Using PBEsol in the unnamed code, we calculate the change in volume per atom of 14 tungsten-doped crystals that contain nitrogen one at a time until one comes to 0.280 %, within 0.050 %.

The distance to the site's neighbours of each candidate is known from earlier calculations and is listed below.

| candidate | crystal structure | defect | mean distance to neighbours (Å) |
|---|---|---|---|
| HfNbCN | R3m | W-doped, cell of 28 atoms | 2.209 |
| SiN2 | Pa-3 | W-doped, cell of 48 atoms | 2.034 |
| HfMoN2 | P-6m2 | W-doped, cell of 36 atoms | 2.129 |
| TiCrN2 | R-3m | W-doped, cell of 28 atoms | 2.121 |
| ZrHfTi2N4 | Pmmm | W-doped, cell of 32 atoms | 2.172 |
| Ta2NbN3 | P3 | W-doped, cell of 36 atoms | 2.004 |
| TaN | WC type | W-doped, −2.4% biaxial strain in the (0001) plane, cell of 36 atoms | 2.175 |
| Ti3MoCN3 | Amm2 | W-doped, cell of 32 atoms | 2.134 |
| Hf2Ti3CN4 | R-3m | W-doped, cell of 40 atoms | 2.160 |
| HfNb3Mo2N6 | P3m1 | W-doped, cell of 48 atoms | 2.135 |
| NbMoN2 | P-6m2 | W-doped, cell of 32 atoms | 2.168 |
| Hf2Ti3C2N3 | R3m | W-doped, cell of 40 atoms | 2.196 |
| NbN | WC type | W-doped, cell of 36 atoms | 2.181 |
| TaNbN | P3m1 | W-doped, cell of 27 atoms | 2.157 |

The choice is guided by what earlier results show for tungsten-doped crystals that contain nitrogen, namely that a larger distance to the site's neighbours mostly comes with a smaller change in volume per atom. Our first choice is W-doped Hf2Ti3CN4. Its change in volume per atom is 0.178 %. Since this falls short, we choose a candidate with a smaller distance to the site's neighbours, namely W-doped HfNb3Mo2N6 (2.135 Å). Its result is 0.056 %. The result for W-doped HfNb3Mo2N6 runs against the guide and away from the target, which shows that the distance to the site's neighbours alone does not settle the matter. The search continues. To bring the value up, we pick W-doped HfMoN2, whose distance to the site's neighbours of 2.129 Å is smaller. This yields 0.038 %. Contrary to the rule of thumb, W-doped HfMoN2 takes us further from the target. The distance to the site's neighbours is clearly not the only factor, and the search goes on. To bring the value up, we pick W-doped TiCrN2, whose distance to the site's neighbours of 2.121 Å is smaller. This yields 0.311 %. This is the crystal we were looking for, and the search ends here.